Looking through crystals that contain scandium for a target shear modulus

Finding which of the 12 crystals that contain scandium has a shear modulus of 45.79 GPa, within 4.00 GPa, meant calculating the candidates one after the other, which I did with PET-OMat-S in UPET 0.3.1. The table below lists the volume per atom of each candidate, taken from earlier calculations.

| candidate | structure | volume per atom (Å³) |
|---|---|---|
| ScInAg2 | Heusler | 19.62 |
| LuScBiP | P2_1/m | 23.88 |
| YSc2InN4 | I-4m2 | 12.76 |
| ScCrH2 | Pmmm | 10.09 |
| ScAlO3 | cubic perovskite | 9.69 |
| ScAlAsP | Cc | 24.76 |
| Sc3Al2GaN6 | P3m1 | 12.79 |
| Sc3Ga5N8 | P3m1 | 12.87 |
| ScZr3N | Cmcm | 19.31 |
| YSc2GaN4 | P1 | 12.28 |
| ScAlAu | P6_3mc | 18.55 |
| ScS | NiAs type | 18.19 |

Since earlier results for crystals that contain scandium show that a larger volume per atom mostly comes with a lower shear modulus, I let this guide the choice. My first choice was ScAlO3, and its shear modulus turned out to be 126.60 GPa. That is too high, so next I took a crystal with a larger volume per atom: ScInAg2, whose volume per atom is 19.62 Å³. It gave 25.86 GPa. From a straight line through the last two results I estimated a volume per atom of about 17.66 Å³, and ScS, at 18.19 Å³, was the closest one still untried. Its result was 48.06 GPa. That makes this crystal the one being looked for, and the search stops here.